Target: a volume per atom of 11.407 Å³, within 0.300 Å³, among 16 crystals that contain iron. Each candidate is calculated with PBEsol in VASP 6.6.1, one after the other.

Each candidate's mean atomic mass is available in advance and appears in the table below.

```
candidate           mean atomic mass (u)
LaGa2FeO6 (I-42m)                  43.02
MnFePt6 (P4/mmm)                  160.16
Fe3Co2Ni (Cmmm)                    57.35
KLaTaFeO6 (F-43m)                  51.08
YFeSi (P4/nmm)                     57.61
Fe2CoNiB4 (Pmm2)                   34.07
CdFeO2 (P4/mmm)                    50.06
Fe3Co2Ni2W (Cmm2)                  73.33
ScAl2FeO6 (P-3m1)                  25.08
FeNi2Ir3Si3 (P3m1)                 92.68
FeNiAs4 (R-3m)                     69.04
FeCoNiPd (P2/m)                    69.97
FeNi3B2 (Fmm2)                     42.26
Mn2FePd4Pt (Pmm2)                  98.31
Fe3CoB4 (Pm)                       33.71
Fe2NiRu (P4/mmm)                   67.86
```

The choice of candidate follows a trend from earlier results for crystals that contain iron: where the mean atomic mass is higher, the volume per atom is mostly larger as well. The first run, for Fe3CoB4, yields a volume per atom of 7.686 Å³. The result lies below the target. Next is FeCoNiPd, whose mean atomic mass of 69.97 u is higher, and the calculation gives 11.820 Å³. A straight line through the last two results puts the target at a mean atomic mass of about 66.35 u. Of the remaining candidates, Fe2NiRu comes nearest, at 67.86 u, and gives 11.536 Å³. With this value inside the tolerance, the crystal is the one sought, and the workflow finishes after three runs.